**The share of Se replaced by S at which Sb2Se3 (Pnma) reaches a target band gap**

Calculations with PBE+D3(BJ) in GPAW locate the share of Se replaced by S at which the band gap of Sb2Se3 (Pnma) comes to 0.87 eV, accepting a deviation of 0.02 eV. We compute this quantity only at 16.7, 58.3, 91.7 and 100 %.

The first run, at 16.7 %, gives 0.82 eV.

The search starts at one end of the range, where the value turns out too low. The remaining settings all lie on one side, and the run with 58.3 % returns 0.88 eV.

This run satisfies the tolerance and completes the search.